Candidates are calculated one after another until one has an ionisation energy of 5.1 eV, within 0.1 eV. The pool holds 10 films with (010) faces. The method is HSE06@PBE in GPAW 26.7.0. These calculations start from structures relaxed with PBE. Earlier calculations provide the band gap for all candidates. The table gives them.

| candidate | crystal structure | film | band gap (eV) |
|---|---|---|---|
| SiO2(010) | Cc | 4.4 Å | 7.274 |
| TaNbO5(010) | P2_1/m | 9.6 Å | 4.080 |
| Ga2InN3(010) | Cm | 10.0 Å | 1.703 |
| Ge4SnTe4S(010) | Cm | 6.3 Å | 1.026 |
| Ga2SiGeO7(010) | Cm | 4.1 Å | 2.126 |
| AlGa2N3(010) | Imm2 | 9.5 Å | 3.184 |
| BaCl2(010) | Pnma | 7.1 Å | 6.547 |
| GeSnTeS(010) | Cm | 8.4 Å | 1.321 |
| Cd4Se3S(010) | Cm | 6.5 Å | 2.536 |
| AlGa2InP4(010) | Cm | 5.9 Å | 1.833 |

This search draws on earlier results for films with (010) faces. In those, the ionisation energy was mostly higher when the band gap was larger. The next candidate is chosen accordingly.

The calculation for SiO2(010) comes first. Its ionisation energy is 9.7 eV. This is above the target. The next candidate should have a smaller band gap. The choice is Ge4SnTe4S(010) (1.026 eV), which gives 5.1 eV. This is the crystal sought. The search stops after two runs.